We want the biaxial strain in the (11-20) plane at which the density of TaNbAg2O6 (R3) comes to 7.61 g/cm³, give or take 0.01 g/cm³. Calculations with PBE in VASP should tell us. For this study, runs are limited to -2, -1, 0, +1 and +2 %, with nothing in between.

At +1 %, the first result is 7.69 g/cm³.

So far the result is too high. We know that stretching a crystal usually lowers its density, so that points to +2 % as the next setting. It gives 7.61 g/cm³.

The search ends here, since this is within the tolerance. Total: two runs.